# Volume per atom of SrNbO3 (cubic perovskite) as a function of biaxial strain in the (001) plane

For SrNbO3 (cubic perovskite), the aim is a volume per atom of 13.34 Å³ within 0.03 Å³, reached by varying the biaxial strain in the (001) plane. The runs use r2SCAN in VASP. Runs can be carried out at -1, 0, +1 and +2 %, and at no other setting.

The opening run is made at −1 % and gives 13.00 Å³. Physical reasoning fixes the next step. The present value is too low, and stretching a crystal usually gives it more volume, so the search continues with +1 %, giving 13.36 Å³. The result therefore matches the target of 13.34 Å³ within the tolerance, and no further runs are needed. Between the calculated points, the exact target of 13.34 Å³ corresponds to roughly +0.89 %.